Identification of a crystal with a specified density of states near the Fermi level among films that contain tantalum

One of 10 films that contain tantalum with a density of states near the Fermi level of 0.4 states/eV per atom, within a tolerance of 0.1 states/eV per atom, is sought. The candidates are calculated in turn with LDA, using GPAW. From earlier calculations, the mean nearest-neighbour distance is known for each of the candidates. The table below gives these values.

```
candidate        crystal structure                     film  mean nearest-neighbour distance (Å)
Ti2TaSi2Ge(010)                  –   8 Å, Ta at the surface                               2.5112
TiTaGe2(010)                  Amm2                    6.0 Å                               2.5793
Hf2Ta3(100)                   C2/m                   13.8 Å                               2.7520
YTa(001)                         –  10 Å, Ta at the surface                               3.0426
TaSiGe(010)                   Fdd2                    6.5 Å                               2.6027
TiTaSi2(010)                  Cmmm                   11.1 Å                               2.5501
Ta2NbC3(10-10)               P-3m1                    5.4 Å                               2.0219
TiTaAl4(010)                  Amm2                    3.9 Å                               2.7039
Ta3Nb2(001)                   C2/m                   15.4 Å                               2.7323
TaMnGe4(100)                  C2/m                    4.1 Å                               2.5651
```

The selection makes use of the observation, from earlier results for films that contain tantalum, that a larger mean nearest-neighbour distance is mostly accompanied by a higher density of states near the Fermi level.

The calculation is first performed for TaMnGe4(100), yielding a density of states near the Fermi level of 0.9 states/eV per atom. A crystal with a smaller mean nearest-neighbour distance is needed because the last value is too high. The choice falls on Ta2NbC3(10-10) (mean nearest-neighbour distance 2.0219 Å), which gives 0.4 states/eV per atom. The result lies within the tolerance of the target, so this is the crystal that was looked for, and the search is concluded after two runs.